# Reaching a target band gap in Sr2ZrO4 (I4/mmm) by varying the biaxial strain in the (001) plane

Which biaxial strain in the (001) plane gives Sr2ZrO4 (I4/mmm) a band gap of 3.159 eV, within 0.010 eV? We find out by calculation with PBE in GPAW 26.7.0. Only the settings 0, +0.8, +1.6 and +2.4 % are open to us.

We begin at 0 %. The result is 3.235 eV.

The first run used an extreme setting. Its value is too high. Only settings on one side remain. The next run uses +0.8 %. It gives 3.159 eV.

With 3.159 eV at +0.8 %, the target of 3.159 eV is met. The search ends after two runs.